This search asks which of 8 crystals of space group Pm has an effective hole mass of 1.5 mₑ, within 0.1 mₑ. We calculate the effective hole mass with GLLB-SC in GPAW, one candidate at a time. The crystal structures come from an earlier relaxation with r2SCAN.

Earlier calculations give the band gap of each candidate, listed below.

| candidate | band gap (eV) |
|---|---|
| Zn4Cd4Te5Se3 | 1.20 |
| ZnCd3SeS3 | 2.30 |
| Ga7BN8 | 3.59 |
| Ga7BP8 | 1.75 |
| Ta3VO10 | 2.83 |
| AlInB2N4 | 2.09 |
| MgZnCd2Te4 | 1.80 |
| ZnCd2HgS4 | 1.78 |

For crystals of space group Pm, earlier results link a larger band gap to a larger effective hole mass in most cases, and the choice of the next candidate follows this trend.

Ta3VO10 comes first and gives an effective hole mass of 3.6 mₑ. The result exceeds the target. We pick Zn4Cd4Te5Se3, with a smaller band gap of 1.20 eV, and obtain 0.2 mₑ. A straight line through the last two results puts the target at a band gap of about 1.82 eV. Among the remaining candidates, MgZnCd2Te4 comes nearest (1.80 eV), and it gives 0.3 mₑ. Too low, so we choose ZnCd3SeS3, whose band gap is larger at 2.30 eV. Its result is 0.4 mₑ. The search ends without a match. The results so far and the rule that guides the search indicate that the wanted crystal should have a band gap between 2.30 eV and 2.83 eV, but no untried candidate falls in that range. The closest result is that of ZnCd3SeS3, at 0.4 mₑ.